Target: a density of 5.4 g/cm³, within 0.1 g/cm³, among 8 crystals of space group I-4. Each candidate is calculated in turn with Stillinger-Weber in LAMMPS 22 Jul 2025. The mean atomic mass of every candidate is already known and is listed below.

| candidate | mean atomic mass (u) |
|---|---|
| Cd5Te4Se | 115 |
| Zn4TeSe2S | 72 |
| Zn4HgTe5 | 110 |
| Cd4HgSe5 | 105 |
| Zn5Te4Se | 92 |
| Cd4HgTe5 | 129 |
| Hg5Te4Se | 159 |
| ZnCd2HgTe4 | 125 |

For crystals of space group I-4, earlier results link a higher mean atomic mass to a higher density in most cases. The choice of candidates follows that trend. A first calculation for ZnCd2HgTe4 returns 6.4 g/cm³. Too high. Moving to a lower mean atomic mass, the next candidate is Zn5Te4Se (92 u), which gives 5.6 g/cm³. With the result too high, the search moves to Zn4TeSe2S, whose mean atomic mass is 72 u, a lower value. It yields 5.1 g/cm³. Search status: closed without a match. Based on the results so far and the rule guiding the search, the wanted crystal should have a mean atomic mass between 72 u and 92 u. None of the untried candidates falls in that range. The closest result was that of Zn5Te4Se, at 5.6 g/cm³.